The task: find the biaxial strain in the (0001) plane at which the mean nearest-neighbour distance of WSiC2 (P6_3mc) comes to 1.9295 Å, within 0.0020 Å. The runs use PBE in the unnamed code. The choice of settings is fixed. Calculations can be done at -1.5, 0, +1.5 and +3 %, and at no other values.

Run one is at 0 %. It yields 1.9429 Å.

We know that stretching a crystal usually moves its atoms apart. The current value is too high. This points to −1.5 % as the next setting. The result is 1.9297 Å. Close enough. The target of 1.9295 Å is reached, and the search ends after two runs.